## Screening crystals of three elements for a target minimum direct gap

Which of the 9 crystals of three elements has a minimum direct gap of 0.840 eV, to within 0.100 eV? The minimum direct gap is calculated for one candidate at a time with rVV10 in Quantum ESPRESSO 7.5. Structural relaxation was carried out separately, using PBE+D3(BJ), before the properties were calculated.

The table below gives the known mean atomic mass of every candidate.

| candidate | mean atomic mass (u) |
|---|---|
| HfSnS4 (P3m1) | 70.9 |
| MgSnO2 (P4mm) | 43.8 |
| CaClF (P3m1) | 31.5 |
| Mo2SeS3 (P2_1/m) | 61.2 |
| Bi2TeSe2 (R-3m) | 140.7 |
| InSbS3 (C2/m) | 66.6 |
| In4Se3S (P3m1) | 91.0 |
| YScCl6 (R3) | 43.3 |
| HfSnO4 (P-3m1) | 60.2 |

In earlier results for crystals of three elements, crystals whose mean atomic mass is higher mostly have a minimum direct gap that is smaller. This trend steers the search.

The search starts with YScCl6. Its minimum direct gap comes out at 4.012 eV. As the value exceeds the target, a crystal with a higher mean atomic mass is chosen next. This is In4Se3S, at 91.0 u, and the result is 0.340 eV. Too low. The next choice is HfSnS4, whose mean atomic mass of 70.9 u is lower, and it yields 1.528 eV. The search ends here without a match. On the basis of the results so far and the rule guiding the search, the wanted crystal should have a mean atomic mass between 70.9 u and 91.0 u, but none of the candidates not yet calculated falls in that range. The closest result was that of In4Se3S, at 0.340 eV.